This section finds, by PBEsol calculations in VASP 6.6.1, the share of Cu replaced by Fe at which the lattice parameter a of CoCu2 (I4/mmm) comes within 0.0030 Å of 2.4657 Å. Calculations are available only at 0, 5.56, 10 and 25 %.

The search begins at 0 % with a result of 2.4517 Å. Run 1 was placed at a boundary setting and returned a value below the target. All remaining candidates lie on one side of it. The next run, at 10 %, returned 2.4737 Å. The straight line through the previous two results meets the target at roughly 6.4 %, so the next run is at 5.56 %, the closest setting available. It gives 2.4663 Å. This satisfies the tolerance for the target value 2.4657 Å, and the search ends after three runs.